To find a crystal with a mean nearest-neighbour distance of 2.40 Å, within 0.03 Å, among 13 crystals that contain cadmium, we calculate the mean nearest-neighbour distance of the candidates one by one, with PBE+D3(BJ) in SIESTA. For every candidate we already have the mean atomic mass, and the table gives it.

```
candidate          mean atomic mass (u)
CdSe (P3_221)                      95.7
CaCd2P2 (P-3m1)                    65.4
Cd2HgSeS2 (P3m1)                   94.8
MgZnCdHgTe4 (I-4)                 114.1
MgZn3Cd2O6 (C2)                    45.1
Cd7HgTe2S6 (P3m1)                  89.7
Cd4SeS3 (P3m1)                     78.1
Cs2CdClF3 (Immm)                   67.2
Cd2TeSe (P3m1)                    107.8
ZnCdO2 (P-4m2)                     52.4
Mg3CdO4 (Pm-3m)                    31.2
MgZn6CdO8 (Cm)                     41.1
CdZnS2 (P-4m2)                     60.5
```

For crystals that contain cadmium, earlier results suggest that where the mean atomic mass is higher, the mean nearest-neighbour distance is mostly larger as well. That points us toward the next candidate. The first candidate is Cd2HgSeS2, and its mean nearest-neighbour distance comes out as 2.57 Å. Too high. The next candidate, Cd4SeS3, has a lower mean atomic mass of 78.1 u and gives 2.54 Å. The result exceeds the target. Next comes CaCd2P2, with a lower mean atomic mass of 65.4 u, and it gives 2.68 Å. Contrary to the rule of thumb, CaCd2P2 took us further from the target. The mean atomic mass alone does not decide the outcome, and we carry on. We are above the target, so we move to a lower mean atomic mass and take MgZn6CdO8 (41.1 u). The result is 2.00 Å. Treating the last two results as lying on a straight line, we expect the target near a mean atomic mass of 55.4 u. We take ZnCdO2, whose mean atomic mass of 52.4 u is closest, and get 2.05 Å. The result falls short of the target. Next comes CdZnS2, with a higher mean atomic mass of 60.5 u, and it gives 2.41 Å. This is the crystal we were looking for, and the search ends here.